We search 10 crystals of space group R-3m for one with a minimum direct gap of 1.0 eV to within 0.2 eV. Candidates are calculated one after another using rSCAN in VASP 6.6.1. The calculations start from structures that had been relaxed with PBEsol. The mean atomic mass of each candidate is already known and is listed below.

```
candidate   mean atomic mass (u)
LiAlO2                      16.5
Sc4InN5                     36.5
MgO                         20.2
Al4C3                       20.6
CaPbS2                      77.8
Sc4AlN5                     27.7
Ge3Sn3N8                    49.0
Si3Ge3N8                    29.6
K4TaInCl12                  48.8
YSc6N7                      32.6
```

Earlier results for crystals of space group R-3m show a tendency for the minimum direct gap to be smaller when the mean atomic mass is higher. This is used to guide the selection.

1. The search begins with LiAlO2. Its minimum direct gap is 7.4 eV.
2. The result lies above the target. Moving to a higher mean atomic mass, we calculate Ge3Sn3N8 (mean atomic mass 49.0 u) and find 0.9 eV.

This crystal matches the target of 1.0 eV within the tolerance and is the one that was looked for.